This search looked for the biaxial strain in the (0001) plane that gave AlIn2AsP2 (P3m1) a volume per atom of 24.366 Å³, within 0.100 Å³. The volume per atom was calculated with SevenNet-0, using SevenNet. The only settings at which runs could be carried out were -3, -1.5, 0, +1.5 and +3 %.

The first setting tried was 0 %, and the result was 25.376 Å³. At this point the value was too high. From physics, stretching a crystal usually gives it more volume. Following this, -3 % was run next and gave 24.397 Å³. Since this lay within the tolerance, no further runs were needed, and two runs had been made in total.